Which of 11 crystals that contain indium has a minimum optical phonon frequency of 51 cm⁻¹, within 3 cm⁻¹? This is answered by calculating the minimum optical phonon frequency of one candidate at a time, with SevenNet-0 in SevenNet. The table below lists the bulk modulus of each candidate, taken from earlier calculations.

| candidate | structure | bulk modulus (GPa) |
|---|---|---|
| TiNbInC | P6_3mc | 134 |
| InFeO3 | R32 | 165 |
| AlInS3 | R-3 | 72 |
| AlIn5P6 | Pm | 59 |
| ScInN2 | P4/nmm | 180 |
| In3AsPN | Imm2 | 61 |
| Sc3InO6 | R3 | 164 |
| YSc6InN8 | C2/m | 194 |
| ScIn2Cu3O6 | C2/m | 129 |
| LiInO | P4/mmm | 61 |
| In3SbAsP | P3m1 | 39 |

Within crystals that contain indium, previous results show a link between the two properties: a higher bulk modulus mostly means a higher minimum optical phonon frequency. The next candidate is chosen with this in mind. In3AsPN is calculated first, with a result of 39 cm⁻¹. That is below the target. The next candidate therefore has a higher bulk modulus: AlInS3, at 72 GPa, which gives 44 cm⁻¹. Too low, so the next choice is TiNbInC, whose bulk modulus is higher (134 GPa). The result is 51 cm⁻¹. This is the crystal that was looked for, found after three runs.